I sought the thickness of a film with (110) faces at which the band gap of LiH (rock salt) comes to 3.012 eV with a tolerance of 0.020 eV, running PBE calculations in GPAW 26.7.0 at several settings. The available data are limited to the settings 5.7, 8.5, 11.4 and 14.2 Å.

At 8.5 Å, the starting point, the result is 3.206 eV.

The result exceeds the target. To learn which way to proceed, I ran a second calculation at 5.7 Å, with the result 3.335 eV.

The direction was wrong. On the other side, at 14.2 Å, I find 2.950 eV.

Since the target is bracketed by the runs at 8.5 Å and 14.2 Å, the next run was at 11.4 Å, between the two. The result is 3.023 eV.

This meets the target of 3.012 eV within the tolerance, which concludes the search.

All of the runs discussed so far appear in the table that follows, in the order in which I performed them.

\begin{tabular}{lr}
\hline
thickness (Å) & band gap (eV) \\
\hline
8.5 & 3.206 \\
5.7 & 3.335 \\
14.2 & 2.950 \\
11.4 & 3.023 \\
\hline
\end{tabular}